My aim in this section is to find the pressure at which TiO2 (P2_1/c) attains a lattice parameter c of 4.82 Å, to within 0.01 Å. The calculations were done with PET-MAD-S 1.6, using UPET 0.3.1. Calculations are available only at the following settings: 0, 4, 8, 12 and 16 GPa.

The first run, at 0 GPa, gives 5.10 Å. The search has so far produced a value that is too high. As pressure usually shortens the lattice parameters, the setting to try next is 8 GPa. Its result is 4.96 Å. Drawing a straight line through the two most recent points, I expect the target at about 16.0 GPa. The nearest setting I can use is 16 GPa, giving 4.80 Å. The results at 8 GPa and 16 GPa fall on either side of the target. A run at 12 GPa, between them, gives 4.86 Å. I have to conclude that none of the available settings is within the tolerance. The results for the neighbours 12 GPa and 16 GPa bracket the target of 4.82 Å. Of these, 16 GPa comes closest, giving 4.80 Å. A straight line through the two results would meet the target at roughly 14.7 GPa.

Every run mentioned above is listed in the next table, in the sequence in which I carried them out.

| pressure (GPa) | c (Å) |
|---|---|
| 0 | 5.10 |
| 8 | 4.96 |
| 16 | 4.80 |
| 12 | 4.86 |